Calculations with HSE06 in PySCF are run on one candidate at a time to find which of 10 crystals that contain indium has a minimum direct gap of 0.395 eV, within 0.070 eV. The calculations start from crystal structures that had previously been relaxed with PBE. For every candidate, the mean atomic mass is known in advance and is listed in the following table.

\begin{tabular}{lr}
\hline
candidate & mean atomic mass (u) \\
\hline
GaIn2N3 (P3m1) & 56.90 \\
AlGaIn2P4 (P-4m2) & 56.28 \\
AlIn3P4 (Pmm2) & 61.92 \\
AlIn2Sb3 (P3m1) & 103.65 \\
AlGaIn2As4 (P-4m2) & 78.25 \\
AlGaIn2Sb4 (P-4m2) & 101.67 \\
In2CS (P3m1) & 68.43 \\
In4SbAsP2 (P-42m) & 89.74 \\
Al2InN3 (P3m1) & 35.13 \\
In3AsP2 (P3m1) & 80.22 \\
\hline
\end{tabular}

For crystals that contain indium, earlier results show that the mean atomic mass and the minimum direct gap mostly move in opposite directions, with a higher mean atomic mass usually meaning a smaller minimum direct gap. This pattern guided which candidates were tried. For AlGaIn2P4, the first crystal tried, the result is 1.889 eV. Being above the target, this calls for a higher mean atomic mass. The next candidate is therefore AlGaIn2Sb4, whose mean atomic mass of 101.67 u leads to 0.376 eV. That result matches the target of 0.395 eV, so this crystal is the one that was sought.